For Ca6GeSnO2 (P4/mmm), we look for the biaxial strain in the (001) plane that gives a mean nearest-neighbour distance of 2.569 Å within 0.002 Å. Each run is a calculation with PBE+D3(BJ) in VASP. Each run must use one of the following settings: -1.2, 0, +1.2 and +2.4 %.

Starting at 0 %, the value comes out as 2.557 Å. The value obtained so far is too low. Since stretching a crystal usually moves its atoms apart, the next run uses +1.2 %, which gives 2.568 Å. The result falls within the tolerance, and the search stops after two runs.